Formation energy screening across crystals of space group F-43m that contain phosphorus

This section searches 9 crystals of space group F-43m that contain phosphorus for one with a formation energy of -0.232 eV/atom to within 0.010 eV/atom, calculating the formation energy of each candidate in turn with PBE in VASP 6.6.1. Known mean atomic mass of the candidates:

| candidate | mean atomic mass (u) |
|---|---|
| Co2CuP2I2 | 71.0 |
| CuRu2P2I2 | 83.1 |
| Ga13Co4P4 | 60.3 |
| Mn4Al13P4 | 33.1 |
| Ga2SbP | 73.0 |
| CuIr2P2I2 | 109.1 |
| CuRh2P2I2 | 83.6 |
| GaAlP2 | 39.7 |
| Al2SbP | 51.7 |

Earlier results for crystals of space group F-43m that contain phosphorus show that those with a higher mean atomic mass mostly have a higher formation energy. This guides the choice of candidates.

Run 1: CuRu2P2I2, formation energy -0.180 eV/atom. The result is too high. Ga2SbP, with a lower mean atomic mass of 73.0 u, follows and gives -0.208 eV/atom. From the last two results, a linear estimate places the target at a mean atomic mass of about 64.3 u. The candidate nearest to this is Ga13Co4P4, with a mean atomic mass of 60.3 u. It gives -0.060 eV/atom. The rule fails for Ga13Co4P4, whose result is further from the target. The mean atomic mass is not all that counts. Since the result exceeds the target, the search turns to Mn4Al13P4, whose mean atomic mass is lower, at 33.1 u. Its result is -0.238 eV/atom. This crystal satisfies the tolerance for the target value -0.232 eV/atom, which ends the search after four runs.